An estimated Vickers hardness of 8.6 GPa, within 0.1 GPa, is sought among 9 crystals that contain germanium. The estimated Vickers hardness of each candidate is obtained separately from a PET-OMat-S calculation in UPET 0.3.1.

Earlier calculations give the volume per atom of each candidate, as listed in the table below.

```
candidate   structure  volume per atom (Å³)
SiGe4Sn5           Cm                  29.4
SiGe             C2/m                  22.0
Si2Ge3Sn           Cm                  24.3
SiGe       I2_12_12_1                  21.9
Ge2SnN4            Pm                  14.0
SiGe             P3m1                  22.0
Si3Ge           P-4m2                  21.1
SiGe         wurtzite                  21.9
Si3Ge            Cmcm                  21.1
```

Among crystals that contain germanium, a larger volume per atom has generally gone together with a lower estimated Vickers hardness in earlier results, which helps to decide which candidate to try.

The first candidate is SiGe (I2_12_12_1), with a calculated estimated Vickers hardness of 7.9 GPa. As the result is too low, the search moves to a smaller volume per atom and takes Si3Ge (P-4m2) (21.1 Å³), which comes out at 8.6 GPa. This result lies within the tolerance, and the crystal is the one sought.